Looking through crystals that contain indium for a given band gap

Which of 11 crystals that contain indium has a band gap of 2.713 eV, within 0.090 eV? To find out, the band gap is calculated with HSE06 in the unnamed plane-wave code for one candidate at a time. As a starting point, earlier calculations supply the mean nearest-neighbour distance of each candidate, summarised below.

| candidate | mean nearest-neighbour distance (Å) |
|---|---|
| InNiSn (I4/mmm) | 2.70 |
| Sc3GaInN5 (Imm2) | 2.19 |
| Al2GaInCu4O8 (C2/m) | 1.89 |
| Al5InAs6 (C222) | 2.47 |
| NbIn (R-3m) | 2.94 |
| Zn2InCuS4 (I-42m) | 2.36 |
| AlIn5As3P3 (P3m1) | 2.54 |
| InCu6Sn (P-6m2) | 2.64 |
| In2Ag2TeSe3 (C2) | 2.65 |
| AlInSe2 (Pmmn) | 2.61 |
| LiIn2BiSeS (Imm2) | 2.60 |

Earlier results for crystals that contain indium show that those with a larger mean nearest-neighbour distance mostly have a smaller band gap. We use this to guide the choice among the candidates.

1. The search opens with InCu6Sn, which gives 0.000 eV.
2. To raise the value, the next candidate is Al2GaInCu4O8, with a smaller mean nearest-neighbour distance, namely 1.89 Å. Its result is 2.726 eV.

With this value inside the tolerance, the search is complete after two runs, and this crystal is the one sought.